A search among crystals that contain gallium for a chosen Young's modulus

Which of 14 crystals that contain gallium has a Young's modulus of 82 GPa, within 9 GPa? We calculate the Young's modulus with PBE in VASP, one candidate at a time. The table below gives the volume per atom for each candidate, taken from earlier calculations.

```
candidate     structure  volume per atom (Å³)
Al2GaSb2As           Pm                27.877
Al2GaIn2Sb5        Imm2                32.534
Ga3InN4            P3m1                12.809
YScAlGaN4          P2/m                11.685
Ga2InN3            Immm                10.921
Al4GaAs4P           R3m                23.016
GaInS3              R32                20.784
Sc5GaN6            C2/m                11.283
GaIn5As6             Cm                28.599
Y2GaInN4          P-42m                16.043
Al2Ga3InP3N3       P31m                16.313
Ga2In3Sb2As3        R3m                29.899
Al4GaAs5            R3m                23.587
AlGa4SbAs4         Imm2                24.889
```

The choice is guided by earlier results for crystals that contain gallium, in which a larger volume per atom mostly goes with a lower Young's modulus. Starting with Al2GaIn2Sb5, we obtain 62 GPa. Since the result is below the target, the next candidate should have a smaller volume per atom. We choose Ga2In3Sb2As3 (29.899 Å³), which gives 63 GPa. The result lies below the target, so we pick GaIn5As6, whose volume per atom of 28.599 Å³ is smaller. Its result is 68 GPa. From a straight line through the two most recent results, the target corresponds to a volume per atom of about 24.959 Å³. The closest remaining crystal is AlGa4SbAs4 (24.889 Å³), with a result of 92 GPa. We next take Al2GaSb2As, whose volume per atom of 27.877 Å³ is closest to the linear estimate of 26.435 Å³ from the last two results. It gives 79 GPa. That is within the tolerance, so the search ends with this crystal.